# Reaching a wanted minimum direct gap in BaCaF4 (R-3m): a scan of the biaxial strain in the (11-20) plane

At which biaxial strain in the (11-20) plane does the minimum direct gap of BaCaF4 (R-3m) come to 6.472 eV, within 0.005 eV? This is answered with calculations using LDA in FLEUR MaX-R8.1. The calculations used crystal structures that had been relaxed beforehand with PBEsol. The choice is limited to -0.75, 0, +0.75 and +1.5 %, because runs were possible only at these settings.

A first run at 0 % results in 6.457 eV. Too low so far, and with only one run the direction is not known. A second run at +0.75 % gives 6.417 eV. This moved away from the target, so we go to the other side, to -0.75 %, which gives 6.475 eV. This meets the target within the tolerance, which ended the search. If the runs are interpolated, the setting for exactly 6.472 eV is about -0.625 %.